In this example we had 11 films with (110) faces and wanted to find one with an ionisation energy of 6.65 eV, within 0.10 eV. We calculated the ionisation energy with r2SCAN in GPAW, one candidate at a time.

The band gap of each candidate was already known from earlier calculations. We listed these values in the table below.

```
candidate,crystal structure,film,band gap (eV)
MgSe(110),zinc blende,4.2 Å,3.72
HfO2(110),I4_1/amd,8.4 Å,4.44
CuInS2(110),I-42d,9.7 Å,0.89
LiGaSe2(110),I-42d,4.2 Å,3.02
TiCoSb(110),half-Heusler,8.3 Å,0.33
HgS(110),zinc blende,12.5 Å,0.75
Sr2SeS(110),P4/mmm,6.2 Å,3.13
MgGeP2(110),I-42d,8.2 Å,1.25
TiRhAs(110),–,"8 Å, As at the surface",0.15
KCl(110),rock salt,11.0 Å,5.12
YN(110),rock salt,10.3 Å,0.94
```

Among films with (110) faces, a larger band gap had mostly gone together with a higher ionisation energy in earlier results. This pattern helped us decide which candidate to try. As the first candidate we took MgGeP2(110). The result was 5.59 eV. Since the value was too low, the next candidate needed a larger band gap. We took LiGaSe2(110) (3.02 eV), which gave 6.38 eV. The last two results defined a straight line, which met the target at a band gap of about 3.62 eV. We chose MgSe(110) (3.72 eV) as the closest match and obtained 6.71 eV. The value lay within the tolerance, so this crystal was the one, and the search was complete after three runs.